Which of 11 crystals of space group I4/m has a longitudinal speed of sound of 3.71 km/s, within 0.20 km/s? I calculate the longitudinal speed of sound one candidate at a time with PET-OMat-S in UPET. I start from the volumes per atom of the candidates, which earlier calculations provide:

| candidate | volume per atom (Å³) |
|---|---|
| CrNi4 | 10.79 |
| HfV4N5 | 9.56 |
| Ag4TeSe5 | 22.42 |
| Li4GaH4 | 9.81 |
| Hf5Se4 | 21.31 |
| Hf5S4 | 19.43 |
| Al2TeSe4 | 28.56 |
| Ta4NbC4 | 12.33 |
| Nb4C5 | 12.27 |
| B2Te5 | 28.72 |
| Fe4W | 11.57 |

I rely on a trend from earlier results for crystals of space group I4/m: those whose volume per atom is larger mostly have a longitudinal speed of sound that is lower. The first candidate is Fe4W, and its longitudinal speed of sound comes out as 4.59 km/s. Above the target, so the next candidate should have a larger volume per atom. Ta4NbC4, at 12.33 Å³, gives 6.17 km/s. Against the rule of thumb, Ta4NbC4 moved the value away from the target. The volume per atom does not decide everything. A result above the target calls for a crystal with a larger volume per atom. The next candidate, Ag4TeSe5 (22.42 Å³), gives 3.48 km/s. From a straight line through the two latest results, the target lies near a volume per atom of 21.56 Å³. Hf5Se4, with 21.31 Å³, is closest and gives 3.81 km/s. The result is close enough to 3.71 km/s. I take this crystal as the answer.